# A computational search of crystals that contain selenium for a specified volume per atom

We search 11 crystals that contain selenium for one with a volume per atom of 16.76 Å³ to within 0.30 Å³, computing each candidate in turn with PBE+D4 in the unnamed plane-wave code.

The mean atomic mass of each candidate is already known and listed below.

```
candidate    structure  mean atomic mass (u)
SnSe2        CdI2 type                 92.22
In3Se       Cu3Au type                105.86
CdSe       zinc blende                 95.69
InSe          P6_3/mmc                 96.90
HgSe       zinc blende                139.78
SnSe         rock salt                 98.84
PbSe              Cmcm                143.09
ZnSe       zinc blende                 72.18
BeSe       zinc blende                 43.99
MgSe       zinc blende                 51.64
CdSe          wurtzite                 95.69
```

Guided by earlier results for crystals that contain selenium, in which the volume per atom is mostly larger where the mean atomic mass is higher, the search proceeds accordingly. Starting with SnSe, we obtain a volume per atom of 26.62 Å³. To lower the result, the search moves to a lower mean atomic mass with BeSe (43.99 u), which gives 16.81 Å³. No further candidates need to be examined, since this crystal meets the tolerance.